Finding the share of Cu replaced by Ag that gives Cu2O (Pn-3m) a target density

The aim of this search is to find the share of Cu replaced by Ag at which the density of Cu2O (Pn-3m) reaches 6.71 g/cm³, within 0.04 g/cm³. Each run is a MACE-MPA-0 calculation in MACE 0.3.16. Only the settings 0, 25, 50, 75 and 100 % can be computed.

The starting point is 100 %, and the result there is 6.82 g/cm³.

With the first run at the edge of the available settings already too high, the search can only continue in one direction. It proceeds to 50 %, where the result is 6.58 g/cm³.

A linear estimate from the last two results places the target near 77 %. The next run is therefore at 75 %, the closest setting available, and it gives 6.73 g/cm³.

This result is within the tolerance, so the search ends here.

Here is the complete set of runs from this workflow, arranged by the order of execution.

```
share replaced (%)  density (g/cm³)
100                            6.82
50                             6.58
75                             6.73
```